# Searching crystals of space group R-3m for a chosen elastic constant C33

The aim is to find, among 12 crystals of space group R-3m, one with an elastic constant C33 of 113 GPa, within 10 GPa. Candidates are calculated one after another with PBEsol in the unnamed code.

Earlier calculations give the mean nearest-neighbour distance for each candidate, as listed below.

| candidate | mean nearest-neighbour distance (Å) |
|---|---|
| TaNb3C4 | 2.22 |
| Zn2GaIn3O8 | 2.04 |
| TiAlC2 | 2.14 |
| ZnCN2 | 1.46 |
| YSc2Ga2N5 | 2.21 |
| Nb2Mo3 | 2.73 |
| SiGe4 | 2.42 |
| Pb2SeS | 2.98 |
| AlAu | 2.69 |
| HfZn3Ga3 | 2.74 |
| SrNiF6 | 1.89 |
| Y4Se3 | 2.82 |

For crystals of space group R-3m, earlier results show that the elastic constant C33 is mostly lower where the mean nearest-neighbour distance is larger. This helps in choosing which candidate to try. The search starts with SiGe4, which gives 159 GPa. The value lies above the target, so the next candidate needs a larger mean nearest-neighbour distance. AlAu, with 2.69 Å, gives 243 GPa. This is against the rule of thumb: AlAu lies further from the target. Other factors besides the mean nearest-neighbour distance matter. The search continues. Since the value is too high, Pb2SeS is chosen next for its larger mean nearest-neighbour distance, 2.98 Å. It gives 81 GPa. A straight line through the last two results reaches the target at a mean nearest-neighbour distance near 2.92 Å. Next is Y4Se3, closest at 2.82 Å, which gives 112 GPa. This crystal meets the target, which ends the search after four runs.